**Finding the pressure that gives Ga2InBN4 (P3m1) the wanted minimum direct gap**

The goal is a minimum direct gap of 1.326 eV for Ga2InBN4 (P3m1), with a tolerance of 0.007 eV, and the setting we vary is the pressure. Each run is an r2SCAN calculation in the unnamed code. We can only run the calculation at a fixed set of settings, namely 0, 4, 8 and 12 GPa.

Our first setting is 0 GPa, and it gives 1.264 eV. So the opening run was at the edge of the range, and it gave too low a value. There is no room to go further out, which means every remaining candidate is on one side. We take 4 GPa next and get 1.321 eV. Since this is within the tolerance of the target value, there is no need for another run.